Among 11 crystals that contain indium, which one has a minimum direct gap of 1.89 eV, within 0.07 eV? I find out with SCAN calculations in VASP 6.6.1, one crystal at a time. Earlier calculations give the formation energy for each candidate, as listed here.

| candidate | structure | formation energy (eV/atom) |
|---|---|---|
| GaInP2 | P3m1 | −0.35 |
| AlInS3 | Cm | −0.95 |
| In5As2P3 | I-4m2 | −0.32 |
| YInN2 | R-3m | −0.98 |
| InI | rock salt | −0.60 |
| AlIn4AsP4 | Imm2 | −0.39 |
| InBAsP | Pmn2_1 | −0.07 |
| GaIn3N4 | P3m1 | −0.17 |
| YGa2InN4 | I-4 | −0.70 |
| Ga3InAs4 | P-4m2 | −0.35 |
| GaIn4AsP4 | Imm2 | −0.33 |

For crystals that contain indium, a higher formation energy has mostly gone with a smaller minimum direct gap in earlier results, and this guides my choice.

1. The first candidate is InBAsP, and its minimum direct gap comes out as 0.48 eV.
2. This is too low, so I take a crystal with a lower formation energy next: InI, whose formation energy is −0.60 eV/atom. It gives 1.50 eV.
3. By a straight line through the two latest results, the target should lie at a formation energy near −0.80 eV/atom. The remaining crystal closest to this is YGa2InN4 (−0.70 eV/atom). Its result is 1.87 eV.

This is the crystal I was after, which ends the search.